Screening of films with (100) faces by ionisation energy

Target: ionisation energy of 5.14 eV, within 0.10 eV, among 13 films with (100) faces. Method PBEsol, program unnamed, one candidate per run. From earlier calculations, the mean nearest-neighbour distance is available for every candidate. These values are tabulated below.

| candidate | crystal structure | film | mean nearest-neighbour distance (Å) |
|---|---|---|---|
| BiVO4(100) | P4/nbm | 11.2 Å | 1.82 |
| Ba2SrS3(100) | Immm | 11.0 Å | 2.98 |
| ZrTiO4(100) | Pmma | 7.8 Å | 1.92 |
| Sc2GaN3(100) | Cmc2_1 | 16.1 Å | 2.00 |
| ZrHfO4(100) | Pmmn | 8.9 Å | 2.05 |
| YNbO4(100) | P2_1 | 15.3 Å | 1.99 |
| Sr2TaGaO6(100) | I4/m | 8.3 Å | 2.02 |
| Al5As2P3(100) | Imm2 | 7.9 Å | 2.36 |
| Ga3As2P(100) | Imm2 | 3.9 Å | 2.34 |
| Pb3Te2S(100) | I4/mmm | 8.9 Å | 2.93 |
| Ga2AgAsSe2(100) | I-4m2 | 4.0 Å | 2.38 |
| SrCu2SiS4(100) | I-42m | 6.1 Å | 2.29 |
| Hf2Ti2TeO7(100) | – | 12 Å, Te at the surface | 1.97 |

In earlier results for films with (100) faces, the ionisation energy is mostly lower where the mean nearest-neighbour distance is larger. This was taken as a guide for the search among films with (100) faces.

Starting with ZrTiO4(100), an ionisation energy of 6.71 eV is obtained. Above target, hence a candidate with a larger mean nearest-neighbour distance: Ga2AgAsSe2(100) (mean nearest-neighbour distance 2.38 Å) gives 4.39 eV. The target corresponds, by a straight line through the two latest results, to a mean nearest-neighbour distance of about 2.23 Å. SrCu2SiS4(100) is closest at 2.29 Å. It gives 4.96 eV. Below target, hence a candidate with a smaller mean nearest-neighbour distance: ZrHfO4(100) (mean nearest-neighbour distance 2.05 Å) gives 5.12 eV. The crystal sought is therefore this one. No further candidates were examined.